At which pressure does the lattice parameter a of Ag2Te (F-43m) come to 6.6000 Å, within 0.0030 Å? The search answers this with PBE calculations in GPAW 26.7.0. Calculations are available only at 0, 0.5, 1 and 2 GPa.

The first run is at 0 GPa. It gives 6.6359 Å. A result that is too high calls for a change of setting. The change is chosen because pressure usually shortens the lattice parameters. 1 GPa is taken next. It yields 6.6002 Å. The tolerance is met. The search took two runs in total.